At which biaxial strain in the (0001) plane does the volume per atom of NaS (P6_3/mmc) reach 22.2 Å³, within 0.1 Å³? This is answered with PBEsol calculations in VASP. The accessible settings are limited to 0, +1, +2 and +3 %, and no intermediate values can be run.

Starting at 0 %, the result is 21.6 Å³. At this stage the value is too low. Given that stretching a crystal usually gives it more volume, +2 % is the setting to try next, and it gives 22.2 Å³. The search is complete, since this value is within the tolerance.